# Targeting a specified volume per atom in CsCdCl3 (cubic perovskite) through control of biaxial strain in the (001) plane

The aim is to find the biaxial strain in the (001) plane at which the volume per atom of CsCdCl3 (cubic perovskite) reaches 28.1 Å³, within 0.1 Å³. This is determined by a series of PET-OMAD-S+D3(BJ) calculations in UPET. Calculations are available only at the following settings: 0, +1, +2 and +3 %.

The first run, at 0 %, gives 27.3 Å³.

So far the value is too low. It is known that stretching a crystal usually gives it more volume. The search therefore moves to +2 %, and the result is 28.1 Å³.

This is within the tolerance around the target, and no further runs are needed. The search required two runs in total.